Which of the 9 crystals of space group I-4m2 that contain nitrogen has an effective hole mass of 0.177 mₑ, to within 0.020 mₑ? The effective hole mass is calculated for one candidate at a time with PBE in VASP 6.6.1.

For reference, the table below lists the band gap of every candidate, taken from earlier calculations.

| candidate | band gap (eV) |
|---|---|
| AlIn2N3 | 0.4 |
| YSc2GaN4 | 0.7 |
| Sc2InBN4 | 0.7 |
| AlGa4N5 | 1.9 |
| AlB2PN2 | 1.1 |
| Sc2AlInN4 | 1.5 |
| Al2GaP2N | 0.4 |
| La3Si2N3O4 | 1.2 |
| ScAl2Ga4InN8 | 1.7 |

Earlier results for crystals of space group I-4m2 that contain nitrogen show that those with a larger band gap mostly have a larger effective hole mass, and this guides the choice of the next candidate.

We begin with YSc2GaN4, which gives 0.289 mₑ. The result lies above the target. We therefore move to a smaller band gap and try AlIn2N3 (0.4 eV), which gives 0.165 mₑ. With this result inside the tolerance, the crystal sought has been found.